### Tuning the strain normal to the plane of Ni2Cu3AgSn2 (Amm2) by biaxial strain in the (010) plane

Search over biaxial strain in the (010) plane for Ni2Cu3AgSn2 (Amm2). Target strain normal to the plane: −2.142 % within 0.300 %. Each run is a PBE calculation in GPAW. The choice is limited to -3, -1.5, +1.5 and +3 %. Runs at other settings are not possible.

The first run is at −3 %. It gives 5.936 %. A crystal that is stretched in a plane usually gets thinner across it. The value so far is too high. So +1.5 % is tried next. It gives −1.625 %. Not far enough yet. Going on to +3 % gives −2.988 %. The target of −2.142 % is not met by any setting. It lies between the results for +1.5 % and +3 %. Both miss the tolerance. +1.5 % gives the closest value, −1.625 %. Interpolation suggests about +2.1 %.

The table below gives every run described above, in order.

| strain (%) | normal strain (%) |
|---|---|
| −3 | 5.936 |
| 1.5 | −1.625 |
| 3 | −2.988 |